This example shows how to search for the strain along [110] under uniaxial stress that brings the mean nearest-neighbour distance of AlP (zinc blende) to 2.3621 Å, within 0.0004 Å. Each run is an r2SCAN calculation in VASP. Runs are possible at -1, 0, +1 and +2 %, and at no other settings in between or beyond these.

At 0 %, the first run comes out at 2.3696 Å. With the value currently too high, we can use the fact that stretching a crystal usually moves its atoms apart. This points us to −1 %, which gives 2.3623 Å. That is close enough to the target of 2.3621 Å, and we can stop.